**Target density of BAs (zinc blende): search over the biaxial strain in the (001) plane**

We search for the biaxial strain in the (001) plane that gives BAs (zinc blende) a density of 4.992 g/cm³ within 0.020 g/cm³. The density is calculated with PBEsol in VASP. Only the settings -3, -1.5, 0, +1.5 and +3 % are available for calculation.

Starting at +1.5 %, the result is 5.109 g/cm³. The search has so far given a value that is too high. We used the fact that stretching a crystal usually lowers its density to choose the next setting. That setting is +3 %. The result is 5.002 g/cm³. This is within the tolerance. The search is complete.